Question: which biaxial strain in the (001) plane brings the mean nearest-neighbour distance of Cs2BrCl (P4/mmm) to 3.73 Å, within 0.01 Å? Method: r2SCAN in VASP. The choice of setting is limited to -3, -1.5, 0, +1.5 and +3 %.

The first calculation is done at −3 %. It gives 3.62 Å. A value that is too low calls for a change of setting. It is known that stretching a crystal usually moves its atoms apart. This points to 0 %. With 0 %, the value is 3.67 Å.

A straight line through the last two runs reaches the target at about +3.6 %. The nearest available setting is +3 %. It gives 3.73 Å. This is within the tolerance of the target. The search ends.